# Finding the biaxial strain in the (0001) plane at which BN (P6_3/mmc) has the required mean nearest-neighbour distance

This section looks for the biaxial strain in the (0001) plane at which the mean nearest-neighbour distance of BN (P6_3/mmc) is 1.4620 Å, within 0.0040 Å. All runs use rev-vdW-DF2 in VASP 6.6.1. Calculations can be carried out only at the following settings: -1.5, 0, +1.5 and +3 %.

At +1.5 %, the first run gives 1.4709 Å. Because stretching a crystal usually moves its atoms apart, a value that is too high indicates which side to search next. The choice is −1.5 %, giving 1.4274 Å. With the target between the values at −1.5 % and +1.5 %, the next setting is 0 %, in between. The result is 1.4491 Å. Between the neighbouring settings 0 % and +1.5 % lies the target of 1.4620 Å, but neither result is within the tolerance. The nearest result belongs to +1.5 %, at 1.4709 Å. Interpolating linearly between the two gives about +0.9 % as the point where the target would be reached.